### Which thickness of a film with (110) faces gives ZrN (rock salt) the wanted work function

We look for the thickness of a film with (110) faces that brings the work function of ZrN (rock salt) to 2.981 eV (tolerance 0.020 eV), calculating with PBE in CP2K 2026.2. Runs are restricted to 4.9, 6.5, 8.1 and 9.8 Å, and no other settings can be requested.

At 4.9 Å, the calculation gives 3.160 eV. 6.5 Å is tried next and gives 2.981 eV. It was the only direction left, because the first run used an extreme setting and its value was too high. This is within the tolerance, so the search ends.